Which of these 11 crystals with the rock-salt structure has a lattice parameter a of 4.56 Å, to within 0.10 Å? We work through them one at a time with MS2 in GPAW 26.7.0. The candidates and their known mean atomic mass are listed in the table below.

| candidate | mean atomic mass (u) |
|---|---|
| AlN | 20 |
| LuN | 94 |
| AgI | 117 |
| HgTe | 164 |
| NaI | 75 |
| SnAs | 97 |
| RbI | 106 |
| KI | 83 |
| HgSe | 140 |
| AgCl | 72 |
| VN | 32 |

A useful guide for crystals with the rock-salt structure: in earlier results, a higher mean atomic mass mostly came with a larger lattice parameter a. We choose candidates with this in mind.

1. We start with VN, which gives 4.11 Å.
2. The result is below the target. We move to a higher mean atomic mass and pick NaI (75 u), which gives 6.45 Å.
3. Too high. The next candidate is AgCl, with a lower mean atomic mass of 72 u, and it gives 5.54 Å.

End of search, three runs in total. To reach 4.56 Å, the crystal would need a mean atomic mass between 32 u and 72 u, as both the results and the search rule indicate. None of the remaining untried candidates lies there. The closest value we obtained was 4.11 Å, for VN.